### Which of the crystals that contain antimony meets a target estimated Vickers hardness?

From a pool of 13 crystals that contain antimony, one candidate at a time is calculated with WC in SIESTA, with the goal of finding an estimated Vickers hardness of 4.32 GPa to within 0.07 GPa. Previously computed values of the volume per atom are collected for all candidates in the following table.

| candidate | structure | volume per atom (Å³) |
|---|---|---|
| In3SbP2 | I-4m2 | 28.7 |
| GaSb | wurtzite | 29.0 |
| Ga4Sb3P | P-43m | 26.8 |
| AlSb | Pa-3 | 26.9 |
| In4Sb3P | P-4m2 | 32.5 |
| AlSb | wurtzite | 29.6 |
| AlIn2SbAs2 | Imm2 | 28.8 |
| Al2SbAs | P3m1 | 26.4 |
| B2SbAs | P3m1 | 16.1 |
| InSb | wurtzite | 35.2 |
| InAlSb2 | I-42d | 32.0 |
| Ga3InSb4 | P-43m | 30.7 |
| GaIn3Sb4 | P-43m | 33.7 |

Previous results for crystals that contain antimony reveal an inverse correlation: those with a larger volume per atom mostly exhibit a lower estimated Vickers hardness. This informs the order of evaluation.

The search starts with In4Sb3P, yielding 3.35 GPa. As this falls short of the target, a crystal with a smaller volume per atom is chosen next: Ga3InSb4, with 30.7 Å³, which gives 3.88 GPa. Joining the two most recent results with a straight line indicates a volume per atom of roughly 29.2 Å³. GaSb, at 29.0 Å³, is the closest remaining choice and returns 4.45 GPa. The last two results, joined by a straight line, point to a volume per atom of about 29.4 Å³. Among the candidates left, AlSb (wurtzite) is nearest, with 29.6 Å³, and gives 4.34 GPa. The target is reproduced within the tolerance, and this crystal is accordingly selected.